# Search over biaxial strain in the (001) plane for a target volume per atom in AuBr (P4_2/ncm)

This record follows a search for the biaxial strain in the (001) plane that brings the volume per atom of AuBr (P4_2/ncm) to 27.723 Å³, within 0.050 Å³. All runs used PBE+D3(BJ) in VASP. Calculations are available only at the following settings: -2.4, -1.2, 0, +1.2 and +2.4 %.

The search begins with a run at 0 %. The result is 27.291 Å³.

The value so far is too low. Since stretching a crystal usually gives it more volume, the next run moves to +2.4 %, which gives 27.715 Å³.

With this result the target of 27.723 Å³ is met, and the search ends.